## Searching crystals that contain boron for a target density

Goal: among 10 crystals that contain boron, one with a density of 3.7 g/cm³, within 0.3 g/cm³. Candidates run one by one with PET-OMat-S in UPET. Mean atomic mass is known for all candidates and listed here:

| candidate | structure | mean atomic mass (u) |
|---|---|---|
| FeCoB2 | Pmma | 34 |
| AlBAsN | R3m | 32 |
| ZrTiB4 | Immm | 30 |
| WMoB | P3m1 | 97 |
| Ga3InBAs5 | R3m | 71 |
| YAlB2N4 | Pm | 24 |
| RhB | NiAs type | 57 |
| FePtB2 | Pmc2_1 | 68 |
| AlB3As2P2 | Cm | 34 |
| FeCoB | Cm | 42 |

For crystals that contain boron, earlier results link a higher mean atomic mass mostly to a higher density, which guides the next choice. First candidate: WMoB, density 12.4 g/cm³. To bring the result down, FeCoB2 was tried, having a lower mean atomic mass of 34 u. It gives 7.2 g/cm³. The result is too high, so ZrTiB4 follows, its mean atomic mass lower at 30 u. Result 5.3 g/cm³. This is too high, so a crystal with a lower mean atomic mass is taken next: YAlB2N4, whose mean atomic mass is 24 u. It gives 3.8 g/cm³. This is the crystal sought, found after four runs.